Below, the pressure is varied for Ca2OF2 (Cmmm) until its volume per atom lies within 0.050 Å³ of 13.450 Å³. The calculations were done in VASP 6.6.1 with PBEsol. Results can be looked up for the settings 0, 1.5, 3 and 4.5 GPa, but not for any intermediate setting.

We start at 0 GPa, which gives 14.364 Å³. Given that the value is too high and that pressure lowers the volume per atom, the appropriate next setting is 3 GPa. It yields 13.572 Å³.

We are closer but not yet there, so the next run goes further, to 4.5 GPa, and gives 13.312 Å³. Neither 3 GPa nor 4.5 GPa, which are adjacent settings, gives a result within the tolerance, although 13.450 Å³ falls between their results. Of the two, 3 GPa is closer, with 13.572 Å³. A linear estimate places the crossing at about 3.7 GPa.